Among 8 crystals of space group P2, a crystal with a band gap of 2.82 eV, within 0.10 eV, is sought. The candidates are calculated individually with rev-vdW-DF2 in VASP.

The mean nearest-neighbour distance of each candidate is known from earlier calculations and is listed below.

```
candidate   mean nearest-neighbour distance (Å)
WSiGeO6                                  1.6942
ZrTi2SnS8                                2.4596
ZrTa2SnS8                                2.4724
ZrHf2TiSe8                               2.6185
Hg4TeSO8                                 1.8335
ZrHfCl8                                  2.3878
ZrPt2SnS8                                2.4273
ZrMo2SnS8                                2.4413
```

Earlier results for crystals of space group P2 show that those with a larger mean nearest-neighbour distance mostly have a smaller band gap. This relation guides the choice of the next candidate. Calculation begins with Hg4TeSO8, which gives 1.01 eV. The value lies below the target. Moving to a smaller mean nearest-neighbour distance, the next choice is WSiGeO6 (mean nearest-neighbour distance: 1.6942 Å), with the result 2.79 eV. Since the value is sufficiently close to the target of 2.82 eV, this is the crystal that was being looked for. The search required two runs.